The question here is which share of Ni replaced by Pd sets the lattice parameter a of Fe2CoNi (Pmma) to 5.03 Å, within 0.01 Å, and we answer it with PBEsol calculations in VASP. Calculations are possible at 0, 25, 50 and 75 % and at no intermediate or further settings.

The search begins at 75 %, where the result is 5.14 Å.

A first result above the target at the outermost setting leaves only one direction open. The search therefore turns to 50 % and finds 5.10 Å.

Drawing a straight line through the last two results, we expect the target at about 6 %. The nearest setting, 0 %, yields 4.96 Å.

From a linear estimate through the last two runs, the target lies at about 25 %. The closest setting we can use is 25 %, which gives 5.03 Å.

This is close enough to the target of 5.03 Å, which ends the search after four runs.